### Search over biaxial strain in the (001) plane for a target volume per atom of Ti2N (I4_1/amd)

Search over biaxial strain in the (001) plane for Ti2N (I4_1/amd). Target volume per atom: 13.15 Å³ within 0.03 Å³. Each run is a PET-OMat-S calculation in UPET. The available settings are -1, 0, +1 and +2 %. No others can be run.

Starting point: 0 %. Result: 12.78 Å³. Current value: too low. Since stretching a crystal usually gives it more volume, the search moves toward +1 %. The run at +1 % gives 12.96 Å³. By a straight line through the last two results, the target lies near +2.1 %. +2 % is the closest setting available. It yields 13.15 Å³. This is within the tolerance. The search ends here.